# Adjusting pressure to reach a chosen product of resistivity and mean free path in ScB2 (P6/mmm)

For ScB2 (P6/mmm), I searched for the pressure that brings the product of resistivity and mean free path to 9.656 ×10⁻¹⁶ Ω m² ± 0.008 ×10⁻¹⁶ Ω m². All runs used PBEsol in the unnamed code. I can only run calculations at the following settings: 0, 1.5, 3 and 6 GPa.

I began with a run at 1.5 GPa, which gave 9.615 ×10⁻¹⁶ Ω m².

The value is below the target. To find the direction, I tried 0 GPa, which gave 9.655 ×10⁻¹⁶ Ω m².

The result lies within the tolerance of the target, so no further runs are needed.